### Which of the crystals of space group F-43m meets a target transverse speed of sound

Among 8 crystals of space group F-43m, one with a transverse speed of sound of 1.5 km/s within 0.1 km/s is the goal. We compute the transverse speed of sound candidate by candidate with LDA in SIESTA. Earlier calculations give the mean nearest-neighbour distance of each candidate, as the table below lists.

```
candidate   mean nearest-neighbour distance (Å)
LiAlPtSn                                 2.7386
Li2CuPb                                  2.7249
Li2CuSn                                  2.6627
Li2AlPt                                  2.5729
ZnAl4CdO8                                1.9244
LiYCu4                                   2.5765
Li2CuGe                                  2.5256
BaSrScTaO6                               2.1541
```

Earlier results for crystals of space group F-43m show that those with a larger mean nearest-neighbour distance mostly have a lower transverse speed of sound, and this guides the choice of the next candidate. The search starts with LiYCu4, whose transverse speed of sound comes out at 2.4 km/s. The value lies above the target, and LiAlPtSn, with a larger mean nearest-neighbour distance of 2.7386 Å, comes next. The calculation yields 1.5 km/s. This meets the target of 1.5 km/s, so this crystal is the one sought.